Among 11 films that contain vanadium, one with a density of states near the Fermi level of 0.497 states/eV per atom (tolerance 0.040 states/eV per atom) is sought. Candidates are calculated one after the other with PBEsol in VASP.

Earlier calculations provide the mean nearest-neighbour distance for every candidate, as summarised below.

```
candidate      crystal structure                     film  mean nearest-neighbour distance (Å)
SrCaVO4(001)                   –  13 Å, Ca at the surface                               2.0758
Ta3V2C5(001)                   –   11 Å, V at the surface                               2.0993
V2PtIr(110)                    –   8 Å, Pt at the surface                               2.5852
VO2(001)                  rutile                    5.6 Å                               1.7750
V2Te2S(11-20)              P-6m2                    3.8 Å                               2.4747
VNi2(100)                   Immm                    5.0 Å                               2.3956
VFe(110)               CsCl type                    4.0 Å                               2.3035
Ta2VC3(110)               I4/mmm                    4.4 Å                               2.0812
VSnO4(100)                  Cmmm                    9.7 Å                               1.9079
NbVCN(11-20)                P3m1                    4.3 Å                               1.9826
ZrVNi4(100)                 C2/m                   15.5 Å                               2.4590
```

Since earlier results for films that contain vanadium show that a larger mean nearest-neighbour distance mostly goes with a higher density of states near the Fermi level, the mean nearest-neighbour distance serves as a guide in this search. The search begins with ZrVNi4(100). Its calculated density of states near the Fermi level is 0.744 states/eV per atom. Since the value is too high, the next candidate is VFe(110), with a smaller mean nearest-neighbour distance of 2.3035 Å. Its result is 0.927 states/eV per atom. This does not follow the rule of thumb: VFe(110) takes the result away from the target. Other factors besides the mean nearest-neighbour distance play a part, and the search goes on. To bring the value down, we go to a smaller mean nearest-neighbour distance. The candidate NbVCN(11-20), at 1.9826 Å, gives 0.779 states/eV per atom. The result lies above the target. We therefore move to a smaller mean nearest-neighbour distance and calculate VO2(001) (1.7750 Å), which yields 0.490 states/eV per atom. It matches the target of 0.497 states/eV per atom within the tolerance, and the search stops after four runs.